## Finding the biaxial strain in the (0001) plane at which Hf4SeS7 (P3m1) attains a target effective electron mass

This section determines the biaxial strain in the (0001) plane at which Hf4SeS7 (P3m1) has an effective electron mass of 0.41 mₑ, to within 0.01 mₑ, using PBE+D3(BJ) calculations in VASP. Only a fixed set of settings could be run, namely -2.25, -1.5, -0.75 and 0 %.

A first run at -1.5 % resulted in 0.44 mₑ. The value was too high. Since one run alone does not indicate the direction, a second run followed at -0.75 %, giving 0.47 mₑ. According to a linear estimate, the target lies at about -2.25 %. The run at -2.25 %, as close to this as the settings allow, gave 0.41 mₑ. This is within the tolerance, so the search ended there after three runs.